# Finding the biaxial strain in the (110) plane that gives AlSb (zinc blende) the minimum direct gap we want

I searched for the biaxial strain in the (110) plane at which the minimum direct gap of AlSb (zinc blende) is 1.15 eV, give or take 0.02 eV, using PBEsol in CP2K 2026.2. For the setting itself, the options are limited to -1.5, -0.75, 0, +0.75 and +1.5 %.

First I tried +1.5 % and got 1.00 eV.

Because the starting run was at the edge of the settings and fell short, the candidates narrowed to one side. Running +0.75 % gave 1.15 eV.

This lands close enough to the target of 1.15 eV, and the search ended after two runs.